Here is our question. Which of 13 crystals that contain molybdenum has a longitudinal speed of sound of 7.0 km/s, within 0.1 km/s? We calculate the longitudinal speed of sound for one candidate at a time, using r2SCAN in the unnamed code. Here are the candidates with their mean atomic mass. These values are known in advance.

\begin{tabular}{lr}
\hline
candidate & mean atomic mass (u) \\
\hline
VMoC (P3m1) & 52.97 \\
Mo2GeC (P-6m2) & 69.14 \\
TiTaMo (P3m1) & 108.26 \\
TaNbMoP3 (P3m1) & 77.12 \\
WMoSiGe3 (Cm) & 87.63 \\
Ta2MoN3 (P-6) & 83.31 \\
WMoGe (R3m) & 117.47 \\
TiMoN (P3m1) & 52.61 \\
TiTaMoP3 (P3m1) & 69.61 \\
TiNbMo2 (P2/m) & 83.17 \\
MoO3 (P4/nmm) & 35.99 \\
RuWMo2 (Heusler) & 119.20 \\
TiNbAlMo (F-43m) & 65.93 \\
\hline
\end{tabular}

For crystals that contain molybdenum, a higher mean atomic mass mostly goes with a lower longitudinal speed of sound. Earlier results show this. It helps us pick the next candidate.

The search starts at TiNbAlMo. There the longitudinal speed of sound is 6.1 km/s.

The result is below what we want. We turn to MoO3, which has a lower mean atomic mass of 35.99 u. Its calculation gives 7.0 km/s.

This is the crystal we were looking for. The search stops here.